**Searching crystals with the zinc-blende structure for a chosen band gap**

We look for a crystal among 8 crystals with the zinc-blende structure with a band gap of 0.5 eV. A deviation of up to 0.1 eV is accepted. Each candidate is calculated separately with Quantum ESPRESSO 7.5 at the PBE+D2 level.

The volume per atom of every candidate is already known from earlier calculations. Here they are.

```
candidate  volume per atom (Å³)
BP                       11.508
AlN                      10.531
BN                        5.889
BAs                      13.605
InN                      15.549
CuI                      26.295
SiC                      10.310
SiGe                     20.905
```

For crystals with the zinc-blende structure, earlier results link volume per atom and band gap. As the volume per atom rises, the band gap usually falls. The choice follows that link.

We start with AlN. The result is 3.3 eV. This is too high. So we pick a crystal with a larger volume per atom: SiGe, at 20.905 Å³. It gives 0.5 eV. The result is close enough to the target. So this crystal is the one we wanted.